A search among crystals that contain titanium for a prescribed formation energy

The target is a formation energy of -0.712 eV/atom, within 0.040 eV/atom, among 12 crystals that contain titanium. The formation energy is obtained for one candidate at a time from PET-OMat-S calculations in UPET 0.3.1.

The volume per atom of each candidate is known from earlier calculations and is listed below.

| candidate | structure | volume per atom (Å³) |
|---|---|---|
| Ti2NiSi6 | I4/mmm | 15.3 |
| Ti2TaMoSi4 | Pmm2 | 15.1 |
| Ti4ZnSiC2 | P-6m2 | 13.4 |
| TiGa2Ag | Heusler | 16.8 |
| Ti2NbVSi4 | Pmm2 | 14.8 |
| HfTiVN3 | C2/c | 10.2 |
| TiVWN3 | Imm2 | 9.6 |
| TiMo3 | Pm-3n | 16.0 |
| TiNb | CsCl type | 17.5 |
| TiWCS | P-6m2 | 12.7 |
| TiZnIn2N4 | P-6m2 | 13.6 |
| LiTi2 | P6_3/mmc | 16.3 |

In earlier results for crystals that contain titanium, the volume per atom and the formation energy mostly rise together: a larger volume per atom goes with a higher formation energy. This is used to select candidates.

The first crystal calculated is Ti2NbVSi4, with the result -0.404 eV/atom. The result lies above the target. Moving to a smaller volume per atom, the next candidate is Ti4ZnSiC2, at 13.4 Å³, and it gives -0.708 eV/atom. The result matches the target of -0.712 eV/atom, so this is the crystal that was looked for.